Finding the biaxial strain in the (001) plane that gives Fe2NiPt (P2/m) the Fermi velocity we want

I searched for the biaxial strain in the (001) plane at which the Fermi velocity of Fe2NiPt (P2/m) is 3.28 ×10⁵ m/s, give or take 0.02 ×10⁵ m/s, using RPBE in SIESTA. All structures had been relaxed beforehand with PBE. Runs are possible at -1.5, -0.75, 0, +0.75 and +1.5 % and at no setting in between.

Starting at 0 %, the calculation gave 3.14 ×10⁵ m/s. Since the value was too low and a single run gives no direction, I tried +0.75 % next and got 3.06 ×10⁵ m/s. A straight line through the last two runs reaches the target at about −1.31 %. The nearest setting available is −1.5 %, which gave 3.29 ×10⁵ m/s. This lands close enough to the target of 3.28 ×10⁵ m/s, and the search ended after three runs.

I have put every run mentioned above into the table below, listed in the order they were carried out.

```
strain (%),mean Fermi velocity (×10⁵ m/s)
0,3.14
0.75,3.06
-1.5,3.29
```